Share of O replaced by F required for a target maximum gap near the Fermi level in Sc2ZnGeO6 (R3)

At which share of O replaced by F does the maximum gap near the Fermi level of Sc2ZnGeO6 (R3) reach 3.379 eV, within 0.080 eV? This is answered with PW91 calculations in SIESTA. Structures: relaxed with PBE prior to these calculations. Runs are available only at 0, 2.38, 4.17 and 16.67 %.

Run 1 at 2.38 % yields 2.954 eV. This is below the target. To find which way to go, a second run follows at 4.17 %. It gives 1.976 eV. The last change took the value away from the target. At 0 %, on the other side, the result is 3.355 eV. This meets the target of 3.379 eV within tolerance, so no further runs are needed.